Using PBEsol in VASP 6.6.1, we look for the share of Se replaced by S at which WSe2 (single layer) has a lattice parameter a of 3.233 Å, give or take 0.005 Å. Only the settings 0, 25, 50, 75 and 100 % can be used for runs.

Our first setting is 0 %. The result is 3.250 Å.

The first run used the setting at one end of the available range, and its result was too high. That leaves only the settings on one side, so the workflow moves on to 25 %, which gives 3.233 Å.

With that, the target is reached within the tolerance and the workflow stops.